How the biaxial strain in its plane can bring SiGe2P3 (single layer) to a wanted electron affinity

Using VASP with PBE+D3(BJ), runs at several settings were made to find the biaxial strain in its plane at which the electron affinity of SiGe2P3 (single layer) is 4.4 eV, within 0.1 eV. The crystal structures used here had already been relaxed with PBE before these calculations were carried out. Only the settings 0, +1.5, +3 and +4.5 % were available for the runs.

Starting at +3 %, the calculation returns 4.2 eV.
The result is below the target, but with only one run it is not clear in which direction to change the setting, so I ran a second calculation at 0 %, giving 4.0 eV.
The previous step went the wrong way, and so the next run at +4.5 %, on the other side, gives 4.4 eV.
This meets the target of 4.4 eV within the tolerance, which brought the search to an end.